Finding the biaxial strain in the (0001) plane that gives WMoN2 (P6_3/mmc) the in-plane stress we want

We want to find the biaxial strain in the (0001) plane at which WMoN2 (P6_3/mmc) has an in-plane stress of -10.104 GPa, give or take 0.900 GPa. To get there, we run PET-MAD-S 1.6 in UPET. The runs are limited to -1.6, -0.8, +0.8 and +1.6 %, with nothing in between.

The first run, at +0.8 %, gives 4.476 GPa. The value so far is too high, and we know that more stretching needs more tensile stress. That points us to -1.6 %, which gives -10.107 GPa. That's within the tolerance of the target, so we can stop here.